At what pressure does Ba2TaBiO6 (R-3) have a band gap of 2.84 eV, within 0.02 eV? This is determined by calculation, using r2SCAN in the unnamed plane-wave code. Runs are limited to 0, 5, 10, 15 and 20 GPa, and no intermediate settings are available.

A first calculation at 0 GPa yields 2.91 eV.

Because the first setting was at the edge of the range and its value was too high, the remaining settings all lie in one direction. 10 GPa follows and returns 2.69 eV.

Drawing a straight line through the two most recent results puts the target near 3.2 GPa. At 5 GPa, the closest available setting, the result is 2.80 eV.

Neither 0 GPa nor 5 GPa gives a result within tolerance, although the target of 2.84 eV lies between them and no setting sits between the two. The closer of the pair is 5 GPa, with 2.80 eV. Interpolating linearly gives an estimate of about 3.2 GPa.